## Exercise: setting the mean nearest-neighbour distance of NiS (rock salt) by changing the strain along [111] under uniaxial stress

The goal is to find the strain along [111] under uniaxial stress that brings the mean nearest-neighbour distance of NiS (rock salt) to 2.3725 Å, with a tolerance of 0.0005 Å. Each run is a PBE calculation in VASP. The settings you can choose from are 0, +1.5, +3 and +4.5 %, and nothing in between can be run.

We start at 0 % and get 2.3688 Å. We move to +3 %, since the value so far is too low and stretching a crystal usually moves its atoms apart. This run gives 2.3756 Å. Drawing a straight line through the last two results, we expect the target at about +1.6 %. We run at the closest available setting, +1.5 %, and get 2.3722 Å. That is close enough to the target of 2.3725 Å, and we stop after three runs.